Target: an effective electron mass of 0.664 mₑ ± 0.006 mₑ for ZnPbSeS (P3m1). Runs with PBE in GPAW vary the pressure until the target is met. Runs are possible only at 0, 2, 4 and 6 GPa.

At 0 GPa, the first result is 0.777 mₑ.
The first run uses the setting at one end of the range and gives a value that is too high. Only settings on one side remain, so 2 GPa comes next. It gives 0.723 mₑ.
The linear estimate from the last two runs is about 4.2 GPa. We run at 4 GPa, the closest available setting, and get 0.681 mₑ.
The last step went the right way but not far enough, so the next run goes on to 6 GPa. It gives 0.649 mₑ.
No setting reaches 0.664 mₑ within the tolerance. 4 GPa and 6 GPa are neighbours, and their results bracket the target, but neither lies within the tolerance. The closest is 6 GPa, with 0.649 mₑ. A straight line between the two results reaches 0.664 mₑ at about 5.1 GPa.

Here are the runs, listed in the order in which they were carried out.

| pressure (GPa) | electron mass (mₑ) |
|---|---|
| 0 | 0.777 |
| 2 | 0.723 |
| 4 | 0.681 |
| 6 | 0.649 |